## Screening of films that contain palladium for a target net spin moment per atom

To identify a crystal with a net spin moment per atom of 0.545 μB (tolerance 0.060 μB) among 8 films that contain palladium, LDA calculations were run in SIESTA 5.4.2 for one candidate at a time. All crystal structures had been relaxed with PBE before these calculations. Earlier calculations had given the density of states near the Fermi level of every candidate. These values are collected in the following table.

| candidate | crystal structure | film | DOS within 0.2 eV of the Fermi level (states/eV per atom) |
|---|---|---|---|
| NiPd5(10-10) | P-3m1 | 9.6 Å | 2.03 |
| FePd(11-20) | R-3m | 9.5 Å | 0.93 |
| Fe6CoPd(010) | – | 8 Å, Pd at the surface | 1.01 |
| Ni2Pd(101) | I4/mmm | 10.3 Å | 1.92 |
| CoPd(11-20) | R-3m | 5.4 Å | 1.37 |
| MnZnPd4(010) | P2_1/m | 8.3 Å | 0.36 |
| Fe2CoPd(110) | P4/mmm | 5.8 Å | 0.77 |
| Co2Pd(11-20) | CdI2 type | 5.3 Å | 1.13 |

Among films that contain palladium, earlier results showed that the net spin moment per atom was mostly smaller where the density of states near the Fermi level was higher, and candidates were chosen accordingly.

1. Starting with Fe2CoPd(110), we obtained 1.981 μB.
2. The result was too high, so a crystal with a higher density of states near the Fermi level was chosen next: NiPd5(10-10), with a density of states near the Fermi level of 2.03 states/eV per atom. It gave 0.304 μB.
3. From the last two results, a straight line indicated a density of states near the Fermi level of about 1.85 states/eV per atom. Of the crystals not yet calculated, Ni2Pd(101) (1.92 states/eV per atom) was closest and gave 0.581 μB.

This crystal was therefore the one sought, and the search ended.